## Finding a crystal with a set transverse speed of sound among crystals that contain tin

The task is to find, among 12 crystals that contain tin, a crystal whose transverse speed of sound is 3.29 km/s to within 0.08 km/s. Each candidate is calculated separately using SIESTA with LDA.

The candidates are listed below with their known values of mean atomic mass.

<table>
<tr><th>candidate</th><th>mean atomic mass (u)</th></tr>
<tr><td>HgSnS2 (R-3m)</td><td>95.9</td></tr>
<tr><td>MgZnSn2O6 (R3)</td><td>42.3</td></tr>
<tr><td>GeSnO4 (Cmmm)</td><td>42.6</td></tr>
<tr><td>PtSn (CsCl type)</td><td>156.9</td></tr>
<tr><td>CaSnTe2 (P4/mmm)</td><td>103.5</td></tr>
<tr><td>Sn2SbBr (P-6m2)</td><td>109.8</td></tr>
<tr><td>SnS (NiAs type)</td><td>75.4</td></tr>
<tr><td>SnS (rock salt)</td><td>75.4</td></tr>
<tr><td>SnSe (NiAs type)</td><td>98.8</td></tr>
<tr><td>MgSnSeC (R3m)</td><td>58.5</td></tr>
<tr><td>CuAg2Sn (Pmm2)</td><td>99.5</td></tr>
<tr><td>Si2GeSn (P-4m2)</td><td>61.9</td></tr>
</table>

For crystals that contain tin, the transverse speed of sound is mostly lower where the mean atomic mass is higher, according to earlier results. This guided my choice. First I calculated SnS (NiAs type), and the transverse speed of sound is 2.13 km/s. The value is below the target. I therefore chose MgZnSn2O6, with its lower mean atomic mass of 42.3 u, and got 3.40 km/s. From a linear estimate over the last two runs, the mean atomic mass should be about 45.2 u. The closest remaining candidate is GeSnO4 at 42.6 u, which gives 3.36 km/s. This crystal is the one that matches the target of 3.29 km/s, so the search is complete.